### The density of states near the Fermi level of HfNbO4 (R-3m) as a function of biaxial strain in the (0001) plane

At which biaxial strain in the (0001) plane does HfNbO4 (R-3m) have a density of states near the Fermi level of 0.932 states/eV per atom, within 0.010 states/eV per atom? Calculations with PBE in FLEUR provide the answer. These calculations start from structures relaxed with PBEsol, not with the method used for the properties themselves. It is worth keeping in mind that the runs are limited to a fixed set of settings, namely -3, -2, -1 and 0 %.

The first run, at 0 %, gives 0.966 states/eV per atom.

Since the first run, made at the end of the range, gave a value that was too high, every setting that could lower it lies on the same side. We take -2 % next and find 0.828 states/eV per atom.

Since the results at -2 % and 0 % bracket the target, we choose -1 %, which lies between them, and obtain 0.904 states/eV per atom.

At this point the target of 0.932 states/eV per atom is bracketed by the neighbouring settings -1 % and 0 %, yet both results still miss the tolerance. The closest result belongs to -1 %, namely 0.904 states/eV per atom. If we join the two results by a straight line, it crosses the target at about -0.5 %.